The aim is to find which of 12 crystals that contain silicon has a band gap of 4.249 eV, within 0.200 eV. The band gap is calculated for one candidate at a time with WC in ABINIT 10.8.3. The structures used here had been relaxed previously with a separate method, PBE. Known values of the mean atomic mass for all candidates are given in the table.

| candidate | structure | mean atomic mass (u) |
|---|---|---|
| PtIrSi2 | P2_1/m | 110.87 |
| CoSi2 | P6/mmm | 38.37 |
| CoSi2 | fluorite | 38.37 |
| SiGe | zinc blende | 50.36 |
| Si3SnO8 | C2 | 27.58 |
| HfTa2WSi4 | Pm | 104.57 |
| TiSiO4 | Cmmm | 23.32 |
| TiSi2O6 | C2 | 22.23 |
| Si2GeO6 | C2 | 24.98 |
| HfSiO4 | Cmmm | 45.10 |
| MgSiGeSnN4 | P1 | 37.47 |
| CoSi | rock salt | 43.51 |

In selecting candidates, use was made of the observation that crystals that contain silicon with a higher mean atomic mass mostly have a smaller band gap, according to earlier results. The first candidate is Si3SnO8, with a calculated band gap of 3.448 eV. The result lies below the target, so TiSi2O6, whose mean atomic mass is lower at 22.23 u, is calculated next. It yields 4.159 eV. Its value lies within the tolerance, and it is thus the crystal sought.